The question considered here is which of 14 crystals that contain carbon has a Young's modulus of 211.31 GPa, within 10.00 GPa. The Young's modulus is calculated for one candidate at a time with PET-OMAD-S in UPET. Earlier calculations provide the formation energy for every candidate. These values are given in the following table.

| candidate | structure | formation energy (eV/atom) |
|---|---|---|
| Zr3CN2 | C2/m | -1.6763 |
| ZrTa5C6 | P-3m1 | -0.7569 |
| Si8Ge6SnC | Cm | 0.1597 |
| HfSi5Ge5C | Cm | 0.0561 |
| Nb2SiC | P4/mmm | -0.0765 |
| ZrTaCN | P4/mmm | -1.2703 |
| ZrHf2In3C6 | P2/m | 0.3657 |
| Si5Ge2SnC4 | P3m1 | 0.2839 |
| Sb4C3 | R-3m | 1.1702 |
| Ti3Al2W3C4 | P3m1 | -0.5514 |
| Ta2NbV2C5 | Imm2 | -0.5760 |
| GeSn2Pb4C | P-4m2 | 0.6567 |
| TaNbC2 | P-4m2 | -0.0138 |
| TaSi2C3 | I-4m2 | 0.0243 |

For crystals that contain carbon, previous results indicate that the Young's modulus is mostly lower where the formation energy is higher. The choice of the next candidate is based on this trend. The search begins with ZrTa5C6. Its Young's modulus is calculated to be 409.78 GPa. This is too high, so a crystal with a higher formation energy is taken next: ZrHf2In3C6, whose formation energy is 0.3657 eV/atom. It gives 220.59 GPa. The target is reached by ZrHf2In3C6, with 220.59 GPa. A total of two runs was needed.